We set out to find which of 14 crystals that contain gallium has a Debye temperature of 288.35 K, within 10.00 K, calculating the Debye temperature with PET-OMat-S in UPET for one candidate at a time.

For each of the candidates, the mean nearest-neighbour distance is available from previous calculations, as shown below.

| candidate | structure | mean nearest-neighbour distance (Å) |
|---|---|---|
| Ga2InAs2P | I-4m2 | 2.49 |
| Sc2GaIn2N5 | C2/m | 2.22 |
| Al3Ga2InSb6 | P3m1 | 2.71 |
| GaInSbN | P4/mmm | 2.58 |
| V6GaPb | Pm-3 | 2.40 |
| GaCuAg5Sn | Amm2 | 2.88 |
| Ga3SbAs2 | P3m1 | 2.52 |
| ScAlGa4In2As8 | Pm | 2.52 |
| Al2Ga2InSb5 | Cm | 2.71 |
| AlGaSbAs | P3m1 | 2.56 |
| GaTlSeS | P4/mmm | 2.79 |
| AlGaBiSb | P3m1 | 2.73 |
| GaBAsP | Pmm2 | 2.16 |
| GaCuHg2Se4 | I-4 | 2.51 |

The selection was guided by the trend seen earlier for crystals that contain gallium, in which a larger mean nearest-neighbour distance mostly comes with a lower Debye temperature.

The search opened with Sc2GaIn2N5, which gave 580.16 K. Since the value lay above the target, the next candidate was AlGaBiSb, which has a larger mean nearest-neighbour distance of 2.73 Å, and its calculation returned 213.80 K. The last two results, joined by a straight line, suggest a mean nearest-neighbour distance of about 2.63 Å. The nearest remaining candidate is GaInSbN (2.58 Å), for which we found 274.21 K. That was lower than wanted, so the search continued with AlGaSbAs, which has a smaller mean nearest-neighbour distance at 2.56 Å. Its result was 292.31 K. That matches the target of 288.35 K, and the search was complete.